### Searching crystals of space group C2 for a target minimum optical phonon frequency

We look for a minimum optical phonon frequency of 125.1 cm⁻¹, within 3.0 cm⁻¹, among 9 crystals of space group C2. One crystal is calculated at a time. The method is r2SCAN, and the program is the unnamed code. The following values of the mean nearest-neighbour distance were calculated earlier. There is one per candidate.

| candidate | mean nearest-neighbour distance (Å) |
|---|---|
| ScInSi2O7 | 1.7122 |
| Si2GeO6 | 1.6298 |
| ScAlSi2O7 | 1.6885 |
| Na2Al2SeS3 | 2.4012 |
| Cd2Sn2AsP3 | 2.5484 |
| ScGaSi2O7 | 1.6962 |
| In4SeS5 | 2.5755 |
| ScPSe2S2 | 2.1737 |
| Cd2Ge2AsP3 | 2.4052 |

Candidates are chosen with one trend in mind. In earlier results for crystals of space group C2, those with a larger mean nearest-neighbour distance mostly show a lower minimum optical phonon frequency.

The first candidate is Cd2Ge2AsP3. Its minimum optical phonon frequency comes out as 58.9 cm⁻¹.

The value is too low. The next crystal, ScAlSi2O7, has a smaller mean nearest-neighbour distance of 1.6885 Å. The result is 110.1 cm⁻¹.

This lies below the target. Next is Si2GeO6, whose mean nearest-neighbour distance is smaller, at 1.6298 Å. Its result is 126.9 cm⁻¹.

The result is within the tolerance of the target. This crystal is the answer, found after three runs.